In this part I wanted to find out which of 13 crystals that contain nitrogen has a minimum direct gap of 8.33 eV, within 0.20 eV. I calculated the minimum direct gap for one candidate at a time with rVV10 in Quantum ESPRESSO. The table below lists the volume per atom of each candidate, taken from earlier calculations.

| candidate | structure | volume per atom (Å³) |
|---|---|---|
| AlGa2N3 | P3m1 | 11.578 |
| H3C8N2O2 | P2_1 | 10.392 |
| SnH22C16Br6N2F2 | P-1 | 12.250 |
| LiZnN | half-Heusler | 10.107 |
| BN | wurtzite | 6.059 |
| GaN | wurtzite | 11.926 |
| AlN | rock salt | 8.633 |
| BN | P-6m2 | 9.068 |
| YAl2InN4 | P-42m | 13.821 |
| ZrIN | Pmmn | 24.630 |
| ZrNCl | Pmmn | 19.837 |
| ZrBrN | Pmmn | 21.785 |
| AlB2N3 | Fmm2 | 10.469 |

I chose the next candidate based on earlier results for crystals that contain nitrogen, where a larger volume per atom usually comes with a smaller minimum direct gap.

The first candidate I calculated was YAl2InN4, and its minimum direct gap came out as 1.63 eV. This was too low, so I chose a crystal with a smaller volume per atom next: BN (wurtzite), whose volume per atom is 6.059 Å³. It gave 8.24 eV. This crystal matches the target of 8.33 eV within the tolerance, which ended my search.